At which biaxial strain in the (001) plane does Al4GaSbP4 (Cm) reach a density of 3.19 g/cm³, to within 0.01 g/cm³? This is settled by PBE calculations run in VASP 6.6.1. Available settings for the runs: -4.5, -3, -1.5 and 0 %, and no others.

At 0 %, the first calculation returns 3.13 g/cm³. Result too low at this point. It is known that stretching a crystal usually lowers its density. Following that, −1.5 % was tried and gave 3.18 g/cm³. Close enough to 3.19 g/cm³. Done after two runs.